# The bulk modulus of crystals that contain palladium and a search for a target value

The task is to find, among 10 crystals that contain palladium, a crystal with a bulk modulus of 108.27 GPa. The tolerance is 4.00 GPa. The calculations use MACE-MPA-0 in MACE 0.3.16, one candidate at a time.

The table below gives the formation energy for each candidate. These values come from earlier calculations.

```
candidate       structure  formation energy (eV/atom)
Ti3PdSi4               Pm                     −0.5884
Ni3Pd                C2/m                      0.0342
Co4PdPt2Rh           P2/m                      0.0170
LiMg2In2Pd3         P-4m2                     −0.5964
PdGeAs       half-Heusler                     −0.2006
NiPd2PtSi4            P-1                     −0.5654
Ni3PdSi8           P4/mmm                     −0.3035
Ni2PdRuGe4             Pm                     −0.3185
PdPtTe2             P-3m1                     −0.3244
Fe2PdPt              C2/m                     −0.0662
```

Earlier results for crystals that contain palladium help here. In them, formation energy and bulk modulus mostly increase together. The choice of candidate follows from this.

Ni3Pd is the first candidate. It gives a bulk modulus of 192.39 GPa. This result is too high. A crystal with a lower formation energy is tried next. That is PdPtTe2, with a formation energy of −0.3244 eV/atom. It gives 106.53 GPa. This crystal meets the target within the tolerance. No further candidates are needed.